At what strain along [001] under uniaxial stress does the volume per atom of SrS (rock salt) come to 27.668 Å³, within 0.030 Å³? This is answered by calculations with PET-MAD-S 1.6, carried out in UPET. The settings covered by the runs are 0, +1, +2 and +3 %. No other settings can be checked with this data.

Starting at +2 %, the calculation gives 28.050 Å³.
Because stretching a crystal usually gives it more volume, a value that is too high tells us which side to search next. The next setting is +1 %, with a result of 27.855 Å³.
Drawing a straight line through the last two results puts the target near 0.0 %. The closest setting that can be used is 0 %, and it gives 27.658 Å³.
This is within the tolerance, and the search ends after three runs.